## Pressure as a control on the lattice parameter a of Ba2AgIO6 (Fm-3m)

Calculations with PBEsol in VASP are used to determine the pressure at which Ba2AgIO6 (Fm-3m) has a lattice parameter a of 8.3411 Å, to within 0.0100 Å. It should be kept in mind that the calculations were restricted to 0, 3, 6, 9 and 12 GPa.

We begin at 0 GPa, where the calculation yields 8.4178 Å. The current value is too high, and the physics offers a clear guide here: pressure usually shortens the lattice parameters. Following this, the search turns to 6 GPa, where the value is 8.2774 Å.

Fitting a straight line to the last two results gives an estimate of about 3.3 GPa. The nearest available choice is 3 GPa, where the calculation returns 8.3428 Å. This meets the target of 8.3411 Å within the tolerance, which concludes the search after three runs.

Taken together, the runs described above are shown in the table that follows, in the order they were completed.

| pressure (GPa) | a (Å) |
|---|---|
| 0 | 8.4178 |
| 6 | 8.2774 |
| 3 | 8.3428 |